Which of 8 sheets that contain selenium has an interlayer binding energy of 0.40 J/m², within 0.01 J/m²? The interlayer binding energy is calculated with r2SCAN+D3(BJ) in VASP for one candidate at a time. The layer spacing of every candidate is known from previous calculations and is collected in the following table.

```
candidate                           form  layer spacing (Å)
TiSe2      parallel, Se over a deeper Se             6.0796
Ga2TeSe       parallel, Se over a hollow             8.2755
BiSbTe2Se        turned 180°, Te over Se            10.3222
HfSeS               parallel, Se over Hf             6.1929
BiSbTeSe2        turned 180°, Se over Se            10.9150
GaInSe2    turned 180°, Se over a hollow             8.3057
In2SeS         parallel, S over a hollow             8.3187
GaInSeS              parallel, Se over S             8.7610
```

Since earlier results for sheets that contain selenium mostly pair a larger layer spacing with a lower interlayer binding energy, the candidates are chosen accordingly.

The calculation for the first candidate, GaInSe2, yields 0.25 J/m². This is too low, so a crystal with a smaller layer spacing comes next: HfSeS, with a layer spacing of 6.1929 Å. It gives 0.29 J/m². The value falls short of the target, so the search moves to a smaller layer spacing, taking TiSe2 (6.0796 Å). Its result is 0.40 J/m². It is thus the crystal that was looked for.